This entry searches 9 crystals of space group Fm-3m that contain molybdenum for a heat capacity at 300 K of 24.05 J/(K·mol of atoms), allowing a deviation of 0.06 J/(K·mol of atoms). Each candidate is calculated separately with PBEsol in VASP. For each of the candidates, the volume per atom is already known from previous calculations and is shown below.

| candidate | volume per atom (Å³) |
|---|---|
| Nb3Mo | 16.80 |
| V3Mo | 13.50 |
| Ba2ZnMoO6 | 13.25 |
| TaMo3 | 15.82 |
| Ta3Mo | 16.97 |
| VMo3 | 14.72 |
| WMo3 | 15.44 |
| CrMo3 | 14.36 |
| Cr3Mo | 12.24 |

Earlier results for crystals of space group Fm-3m that contain molybdenum show that those with a larger volume per atom mostly have a higher heat capacity at 300 K. This guides the choice of candidates. The search begins with Cr3Mo. Its heat capacity at 300 K is calculated to be 23.02 J/(K·mol of atoms). A larger volume per atom is called for, as the last value was too low. For V3Mo, with a volume per atom of 13.50 Å³, the calculation gives 24.02 J/(K·mol of atoms). This value agrees with the target of 24.05 J/(K·mol of atoms) within the tolerance, so this crystal is the one sought.